# Finding the strain along [0001] under uniaxial stress that gives B2SbAs (R3m) a chosen band gap

For B2SbAs (R3m), the band gap depends on the strain along [0001] under uniaxial stress. We look for the setting that gives 0.617 eV, within 0.008 eV, using LDA in CP2K 2026.2. Not every setting can be computed. The runs are limited to -3, -1.5, 0, +1.5 and +3 %.

We start at 0 %. The result is 0.737 eV.

That is too high. One run does not show which way to go, so a second run follows at -3 %. It gives 0.773 eV.

The last change went the wrong way. The next setting, +3 %, lies on the other side and yields 0.612 eV.

That value is near enough to the target, so we stop after three runs.